The question is which of 12 crystals with the wurtzite structure has an elastic constant C13 of 24 GPa, within 2 GPa. The elastic constant C13 is calculated for one candidate at a time with PBE in VASP.

Values of mean nearest-neighbour distance known from earlier calculations are listed below for each candidate:

| candidate | mean nearest-neighbour distance (Å) |
|---|---|
| AlSb | 2.696 |
| BeTe | 2.451 |
| InP | 2.578 |
| BeSe | 2.242 |
| BeO | 1.657 |
| CdSe | 2.685 |
| BeS | 2.110 |
| BN | 1.567 |
| MgTe | 2.817 |
| ZnSe | 2.483 |
| PbS | 2.901 |
| MnO | 2.078 |

Since earlier results for crystals with the wurtzite structure show that a lower elastic constant C13 is mostly found together with a larger mean nearest-neighbour distance, the candidates were chosen accordingly.

1. Starting with InP, a value of 31 GPa is found.
2. Too high a value is obtained, so the search moves to a larger mean nearest-neighbour distance. AlSb, at 2.696 Å, gives 23 GPa.

The search therefore stops here, since this is the crystal that was sought.